The search for a specified elastic constant C44 among crystals that contain aluminium

Among 10 crystals that contain aluminium, we seek one with an elastic constant C44 of 37.0 GPa (within 2.0 GPa). Candidates are calculated singly, with r2SCAN+rVV10 in VASP, until one meets this. The table below lists the volume per atom of each candidate, taken from earlier calculations.

| candidate | volume per atom (Å³) |
|---|---|
| Al3As2P (I-4m2) | 21.92 |
| AlGa2SbP2 (P3m1) | 22.80 |
| Al3SbAs2 (I-4m2) | 24.80 |
| Al2Cu (antifluorite) | 15.62 |
| InAlSb2 (P-4m2) | 31.89 |
| AlRu2W (Heusler) | 14.08 |
| Al2Ru (antifluorite) | 16.36 |
| AlGa2SbAs2 (P3m1) | 24.55 |
| Al2AuPd (Heusler) | 14.91 |
| AlTlSe2 (I4/mcm) | 25.94 |

For crystals that contain aluminium, previous results indicate that the elastic constant C44 is mostly lower where the volume per atom is larger. The search makes use of this when choosing the next crystal.

For the first candidate, Al2AuPd, the elastic constant C44 comes out at 76.2 GPa.

The result is above the target. We therefore move to a larger volume per atom and take Al3As2P (21.92 Å³), which gives 60.5 GPa.

As the result lies above the target, the next choice is AlTlSe2, with a larger volume per atom of 25.94 Å³. It gives 16.0 GPa.

The last two results, taken on a straight line, point to a volume per atom of about 24.04 Å³. We therefore take AlGa2SbAs2, whose volume per atom of 24.55 Å³ is nearest, and obtain 34.1 GPa.

That is too low, so the next candidate is a crystal with a smaller volume per atom: AlGa2SbP2, whose volume per atom is 22.80 Å³. It gives 38.3 GPa.

So AlGa2SbP2 is the crystal sought, with a value of 38.3 GPa against 37.0 GPa, found after five runs in all.